# Selection by band gap within a set of crystals that contain selenium

Among 9 crystals that contain selenium, the crystal with a band gap of 0.65 eV, within 0.04 eV, was searched for by calculating candidates individually with PBEsol+D3 in PySCF. Prior to these calculations, all structures were relaxed with PBEsol. Below, the candidates are listed together with their previously known mean atomic mass.

```
candidate,structure,mean atomic mass (u)
Zn3SeS2,P3m1,56.54
Cd4Te2SeS,Amm2,101.98
BaSeS3,P2_1/m,62.50
Cd5TeSe2S2,I-4m2,91.17
Cd2SeS,P3m1,83.96
Li8Se3S,Pm-3m,27.04
Cd3HgSe4,P3m1,106.71
Zn4TeSe2S,P3m1,72.39
Zn3TeSeS,P3m1,72.46
```

The selection relied on a trend seen in earlier results for crystals that contain selenium, in which a higher mean atomic mass usually accompanies a smaller band gap.

We began with Cd4Te2SeS, for which the band gap was calculated to be 0.35 eV. With the result below the target, the search moved to Cd2SeS, whose mean atomic mass is lower at 83.96 u, and obtained 0.63 eV. This crystal thus satisfies the target of 0.65 eV and concludes the search.